The question is which of 9 crystals of space group P6_3/mmc that contain tellurium has a mean nearest-neighbour distance of 2.541 Å, within 0.008 Å. The mean nearest-neighbour distance is calculated with r2SCAN+D3(BJ) in VASP, for one candidate at a time. The following table gives the mean atomic mass of every candidate. This property is known in advance.

| candidate | mean atomic mass (u) |
|---|---|
| AsTe | 101.26 |
| TiTe2 | 101.02 |
| NbTe2 | 116.04 |
| InTe | 121.21 |
| GaTe | 98.66 |
| LaTe2 | 131.37 |
| HfTe2 | 144.56 |
| Mg2SbTe2 | 85.11 |
| VTe2 | 102.05 |

Earlier results for crystals of space group P6_3/mmc that contain tellurium show that those with a higher mean atomic mass mostly have a larger mean nearest-neighbour distance. This guides the choice.

The search starts with InTe. It gives 2.814 Å. Since this is too high, GaTe is chosen next. Its mean atomic mass, 98.66 u, is lower. It gives 2.545 Å. That matches the target. No further crystal needs to be checked.